The question for this part of the work was at what share of S replaced by Se the density of WS2 (R3m) comes to 9.161 g/cm³, within 0.080 g/cm³. We answered it with rev-vdW-DF2 calculations in VASP. Only the settings 0, 16.7, 50, 83.3 and 100 % were available for runs, and no values between them have been computed.

The search opened with a run at 0 %, which gave 7.643 g/cm³.

After the first run, made at an extreme of the range, came out too low, the direction of the search was fixed, and the following run at 50 % produced 8.415 g/cm³.

From a linear estimate based on the last two runs we expected the target at about 98 %, so we ran at 100 %, the closest setting available, and obtained 9.166 g/cm³.

This brought the search to an end after three runs: the setting 100 % gives 9.166 g/cm³, as close to 9.161 g/cm³ as required.